Question: which pressure brings the elastic constant C12 of MgAgSb (half-Heusler) to 85.8 GPa, within 1.0 GPa? Method: PBEsol in VASP. No setting other than 0, 1.5, 3 and 6 GPa is open for a run.

Starting at 0 GPa gives a value of 59.6 GPa. An extreme setting was tried first. The value it gave was too low. Only one direction is left open. With 1.5 GPa, the value is 66.3 GPa.

The last two points, joined by a straight line, meet the target at about 5.9 GPa. The closest setting on offer is 6 GPa. There the value is 85.9 GPa. This lies close enough to the target of 85.8 GPa. The search stops after three runs.